We want the volume per atom of SnS2 (CdI2 type) to be 23.37 Å³, give or take 0.03 Å³. The setting we change is the biaxial strain in the (0001) plane. Each run is a PBE+D3 calculation in VASP. Pick from -1, -0.5, 0, +0.5 and +1 %. Those are the only settings we can run.

We start at +1 %. The result is 23.63 Å³. With the value too high, we look to what we know: stretching a crystal usually gives it more volume. This points to +0.5 %, which gives 23.47 Å³. The linear estimate from the last two runs is about +0.19 %. The nearest setting is 0 %. There we get 23.36 Å³. That falls within the tolerance. We are done after three runs.

Below is a list of every run just described, kept in the order they were carried out.

```
strain (%)	volume per atom (Å³)
1	23.63
0.5	23.47
0	23.36
```